Using SevenNet with SevenNet-0+D3(BJ), we vary the strain along [0001] under uniaxial stress for ScAlGaInO6 (R3) until its uniaxial stress comes to 3.01 GPa, within 0.30 GPa. The setting can take the values -1.5, -0.75, +0.75 and +1.5 %, and runs at intermediate settings are not possible.

At +0.75 %, the first result is 1.56 GPa. So far the result is too low. It is known that more stretching needs more tensile stress. This points to +1.5 % as the next setting, which yields 3.08 GPa.

The result is close enough to 3.01 GPa, and no further runs are needed. An interpolation between the runs puts the exact value of 3.01 GPa at about +1.465 %.